Which crystal, of 9 crystals that contain carbon, reaches an effective hole mass of 0.69 mₑ, within 0.03 mₑ? Candidates are calculated singly with PBE+D3 in CP2K. Earlier calculations give the band gap of each candidate:

| candidate | structure | band gap (eV) |
|---|---|---|
| Si7SnC8 | P3m1 | 0.96 |
| Ge2CO2 | I-4m2 | 1.38 |
| CO2 | Fddd | 5.30 |
| SiSnC2 | P6_3mc | 1.81 |
| CuCSN | R3m | 2.11 |
| Al4C3 | R-3m | 1.41 |
| CuTeCN | R3m | 1.29 |
| Si5SnC6 | P3m1 | 0.83 |
| Si3CO8 | C2 | 6.26 |

Earlier results for crystals that contain carbon show that those with a larger band gap mostly have a larger effective hole mass. This guides the choice of candidate. Starting with Si3CO8 gives 2.13 mₑ. The last result is too high. A smaller band gap points to Si5SnC6 (0.83 eV), which gives 0.62 mₑ. A linear estimate from the last two results gives a band gap of about 1.08 eV. The closest remaining candidate is Si7SnC8, with 0.96 eV. It gives 0.62 mₑ. Too low. Next comes Ge2CO2, with a larger band gap of 1.38 eV. Result: 0.68 mₑ. That matches 0.69 mₑ within the tolerance. The search stops after four runs.